### Finding the biaxial strain in the (0001) plane that gives AlGa3InSb5 (R3m) a chosen density

At which biaxial strain in the (0001) plane does the density of AlGa3InSb5 (R3m) reach 4.94 g/cm³, within 0.01 g/cm³? Calculations with PBE in VASP answer this. The available settings are limited to -2, -1, 0, +1 and +2 %.

A first calculation at 0 % yields 5.08 g/cm³.

So far the value is too high. It is known that stretching a crystal usually lowers its density. This points to +2 % as the next setting. The result is 4.94 g/cm³.

This is within the tolerance. The search ends.